Screening crystals that contain scandium for a target elastic constant C44

This section describes a search among 11 crystals that contain scandium for one whose elastic constant C44 equals 76.29 GPa, within 3.00 GPa. Each candidate is calculated individually with r2SCAN+rVV10 in VASP.

Earlier calculations provide the mean nearest-neighbour distance for every candidate, as summarised in the following table.

```
candidate   structure  mean nearest-neighbour distance (Å)
BaScO2F        P4/mmm                                2.250
ScPt3      Cu3Au type                                2.809
ScGaN2           R-3m                                2.167
ScGa3      Cu3Au type                                2.870
ScPd3      Cu3Au type                                2.804
ScSe        NiAs type                                2.741
Sc3PbB          Pm-3m                                2.528
ScN         rock salt                                2.250
ScTe        NiAs type                                2.942
ScIn3      Cu3Au type                                3.166
ScS         NiAs type                                2.621
```

Previous calculations on crystals that contain scandium show a tendency for the elastic constant C44 to be lower when the mean nearest-neighbour distance is larger. This tendency informs the choice of the next candidate. The search begins with ScGa3. Its elastic constant C44 is calculated to be 42.02 GPa. Since the result falls short of the target, the next candidate should have a smaller mean nearest-neighbour distance. ScS, at 2.621 Å, is selected and yields 90.33 GPa. The straight line through the two latest results reaches the target at a mean nearest-neighbour distance near 2.693 Å. ScSe, whose mean nearest-neighbour distance of 2.741 Å is the closest among those left, gives 77.85 GPa. This crystal meets the criterion, and no further candidates need to be examined.